Here the target is an electron affinity of 3.565 eV, within 0.100 eV. There are 9 films that contain tantalum to choose from. We work through them one at a time with PBEsol in CP2K.

From earlier calculations we have the band gap of all candidates. The table lists them.

| candidate | crystal structure | film | band gap (eV) |
|---|---|---|---|
| LiTaO3(11-20) | R3c | 5.1 Å | 4.0 |
| ScTaO4(001) | P2/c | 10.2 Å | 3.3 |
| LaTaO4(001) | P2_1/c | 7.6 Å | 4.0 |
| Ta2O5(010) | Cmmm | 19.7 Å | 1.0 |
| SrTa2O6(10-11) | P-31m | 10.4 Å | 4.4 |
| TaCuS3(001) | Pnma | 5.8 Å | 0.3 |
| Li2TaSbO6(11-20) | R-3 | 7.8 Å | 2.1 |
| TaSeN(001) | P2_1/c | 11.2 Å | 0.2 |
| TaAlO4(001) | C2/m | 18.4 Å | 3.8 |

We use a rule from earlier results for films that contain tantalum. A larger band gap usually comes with a smaller electron affinity. This guides the choice. First up is TaCuS3(001), with a result of 5.204 eV. Too high. The next candidate should have a larger band gap. We take Li2TaSbO6(11-20) (2.1 eV), which gives 5.049 eV. This is above the target. Next comes LiTaO3(11-20), whose band gap is larger: 4.0 eV. It gives 2.465 eV. The last two results, joined by a straight line, point to a band gap of roughly 3.2 eV. Next: ScTaO4(001) (3.3 eV), result 3.538 eV. That is the crystal we wanted. It took four runs.